In this exercise, the thickness of a film with (100) faces is varied until the surface energy of W2MoSi6 (C2/m) lies within 0.002 J/m² of 2.580 J/m². The surface energy is calculated with r2SCAN in GPAW. Runs can only be set up at the following settings: 3.9, 7.8, 11.7 and 15.6 Å.

We start at 3.9 Å and obtain 2.328 J/m². Since the starting setting was an extreme one and its result came out too low, the search can only move in one direction. Trying 11.7 Å gives 2.577 J/m².

Further along the same way, at 15.6 Å, the result is 2.581 J/m². With this, the result is within the tolerance and we stop after three runs.